### Change in volume per atom of ReMoTe4 (P-6m2) as a function of pressure

Calculations with rVV10 in the unnamed plane-wave code are used to determine the pressure at which ReMoTe4 (P-6m2) has a change in volume per atom of -8.15 %, within 0.30 %. Because the runs were restricted to 1, 2, 3 and 4 GPa, intermediate settings are not considered here.

A first calculation is made at 3 GPa and gives -6.53 %. With the result above the target and no direction yet known, a second run at 2 GPa is needed. It gives -4.64 %. The last two runs, joined by a straight line, point to roughly 3.9 GPa. Since 4 GPa is the nearest setting available, it is calculated next and gives -8.22 %. That value is acceptable, and the search is complete.